Using LAMMPS with EAM, several runs were made to find the biaxial strain in the (0001) plane at which W2Mo (CdI2 type) has a density of 16.163 g/cm³, allowing a difference of 0.040 g/cm³. It should be kept in mind that runs are possible only at -1.5, 0, +1.5 and +3 %.

A first run is made at +1.5 %, and it gives 15.861 g/cm³.

Because stretching a crystal usually lowers its density, and the value at this point is too low, it makes sense to move to -1.5 %. This run gave 16.434 g/cm³.

Drawing a straight line through the last two results puts the target at about -0.1 %. The closest available setting is 0 %, and there the value is 16.156 g/cm³.

Since this lies within the tolerance, no further runs are needed.

To make the steps easier to follow, every run described above is listed in the table below in the order it was made.

```
strain (%)  density (g/cm³)
1.5                  15.861
-1.5                 16.434
0                    16.156
```